### The biaxial strain in the (100) plane that gives Si3Ge5 (Pmm2) a chosen in-plane stress

The task is to find a biaxial strain in the (100) plane for Si3Ge5 (Pmm2). At that biaxial strain in the (100) plane, the in-plane stress should be 1.59 GPa, within 0.20 GPa. Calculations with PET-OMat-S in UPET answer this. The settings at which a calculation may be performed are restricted to -1.5, -0.75, +0.75 and +1.5 %.

The first result is -2.52 GPa. It comes from the run at -1.5 %.

So far the result was too low. It is known that more stretching needs more tensile stress. That pointed to +0.75 % as the next setting. The run gave 1.12 GPa.

The last step went the right way but not far enough. So the next run is further on, at +1.5 %. It gives 2.23 GPa.

Between +0.75 % and +1.5 % there is no other setting. The target, 1.59 GPa, falls between their results. Neither is close enough. The best result is 1.12 GPa, from +0.75 %. Interpolating linearly gives an estimate of about +1.07 %.